Our question is simple to state: what pressure brings the Fermi velocity of NiSi2 (fluorite) to 6.713 ×10⁵ m/s, to within 0.020 ×10⁵ m/s? Calculations with LDA in Elk will tell us. The geometry of each crystal comes from an earlier relaxation with PBEsol, a separate method. Runs are available at 0, 2, 4, 6 and 8 GPa and at no other settings.

Starting at 8 GPa, the calculation returns 6.459 ×10⁵ m/s. The value from the first run, made at the end of the range, is too low. The remaining settings all lie on one side, so 6 GPa comes next. It yields 6.534 ×10⁵ m/s. From a linear estimate through the last two runs we get about 1.2 GPa, so we run at the nearest available setting, 2 GPa. It gives 6.719 ×10⁵ m/s. This result is close enough to the target, so the search stops after three runs.

To close this part, the following table gathers all the runs in the order they were carried out.

\begin{tabular}{lr}
\hline
pressure (GPa) & mean Fermi velocity (×10⁵ m/s) \\
\hline
8 & 6.459 \\
6 & 6.534 \\
2 & 6.719 \\
\hline
\end{tabular}